# Search over share of Zn replaced by Cd for a target band gap of Mg3Zn2O5 (R-3m)

It is to be determined at which share of Zn replaced by Cd the band gap of Mg3Zn2O5 (R-3m) is 2.187 eV, with a tolerance of 0.060 eV. PBE calculations in SIESTA 5.4.2 are used for this. Runs are possible at 0, 25, 50, 75 and 100 % and at no other settings.

A first run was made at 25 %, giving 2.336 eV. The result is too high. Since one run does not show which way to go, a second run was made at 50 %, giving 2.030 eV. The search is concluded without a suitable setting being found. The target, 2.187 eV, falls between the results for 25 % and 50 %, but both lie outside the tolerance. The best result is 2.336 eV, obtained with 25 %, and the target would be reached at about 37 % by linear interpolation.